Searching among crystals of space group Cm for a given band gap

Which of the 14 crystals of space group Cm has a band gap of 1.5 eV, within 0.1 eV? We calculate the band gap of one candidate after another with r2SCAN in the unnamed plane-wave code.

From earlier calculations, the formation energy of each candidate is already known, and the values are listed below.

```
candidate      formation energy (eV/atom)
ScInO3                             -2.761
Al5In3Sb4As4                       -0.188
InAgHg2Se4                         -0.380
Ta2CN                              -0.842
AlGa3AsP3                          -0.556
Si10SnC                             0.205
NaLi2TaSe3S                        -1.215
ZnCd2Hg3Te3S3                      -0.401
Al7Sb4As3                          -0.396
Al2B4Sb2AsP3                       -0.065
Y7AlN8                             -1.737
CuAg2C3S3N3                         0.169
GaB5Sb3As3                          0.214
Ga3BSb3N                            0.123
```

Earlier results for crystals of space group Cm show that those with a higher formation energy mostly have a smaller band gap, and we use this to guide the choice of the next candidate.

Ga3BSb3N is calculated first, and its band gap is 0.0 eV.

That is too low, so the next candidate should have a lower formation energy: Ta2CN, with -0.842 eV/atom, which gives 0.0 eV.

The result is too low, so we pick Y7AlN8, which has a lower formation energy of -1.737 eV/atom. Its calculation gives 1.5 eV.

The search is thus finished after three runs, since this crystal is the one we set out to find.